At which biaxial strain in its plane does the ionisation energy of HfSeS (single layer) equal 6.48 eV, within 0.01 eV? HSE06@PBE calculations in GPAW are used to answer this. The calculations used crystal structures relaxed with r2SCAN. Runs are available at -1, 0, +1 and +2 % and at no intermediate or further settings.

A first run at 0 % results in 6.31 eV. The first value is under the target. To find which way to go, +1 % is tried next, which gives 6.40 eV. A linear estimate based on the last two runs gives +1.9 %. This is rounded to the nearest available setting, +2 %, which gives 6.48 eV. The result is within the tolerance, which ends the search. In total, three runs were needed.